At which biaxial strain in the (10-10) plane does the mean nearest-neighbour distance of ZnTe (wurtzite) come to 2.6386 Å, within a tolerance of 0.0020 Å? This is established through calculations with HSE06 using VASP 6.6.1. The set of permitted settings comprises -2.4, -1.6, -0.8 and 0 % and nothing beyond these.

The first run, at 0 %, gives 2.6587 Å. The result so far is too high. The relation that stretching a crystal usually moves its atoms apart determines the side on which the search continues, and the calculation at -0.8 % yields 2.6490 Å.

According to a linear estimate from the last two runs, the target lies at about -1.66 %. The calculation is carried out at -1.6 %, the nearest available setting, and produces 2.6376 Å. The run at -1.6 %, giving 2.6376 Å, satisfies the target of 2.6386 Å after three runs.